Dependence of the static permittivity of Cs2BrCl (P4/mmm) on biaxial strain in the (001) plane

For Cs2BrCl (P4/mmm), the biaxial strain in the (001) plane that gives a static permittivity of 10.0 within 0.2 is determined with PBEsol, using VASP. Runs are restricted to -3, -1.5, 0, +1.5 and +3 %.

A value of 9.0 results from the initial run at 0 %.

The value lies below the target. To establish the direction, a further run is made at +1.5 %, which gives 10.1.

The target of 10.0 is thereby met within the tolerance. No further runs are needed.

For exactly 10.0, interpolation between the runs indicates a setting of about +1.36 %.